The task is to find the biaxial strain in the (001) plane at which RuO2 (rutile) has a density of 6.775 g/cm³. A deviation of 0.020 g/cm³ is allowed. Each run uses GFN1-xTB in tblite 0.8.0. The runs are limited to -2.4, -1.2, 0, +1.2 and +2.4 %.

The first run is at 0 %. It gives 6.979 g/cm³. Our value is too high. It is known that stretching a crystal usually lowers its density. This points to +2.4 % as the next setting. With +2.4 %, the value is 6.776 g/cm³. The value lies within the tolerance. We stop after two runs.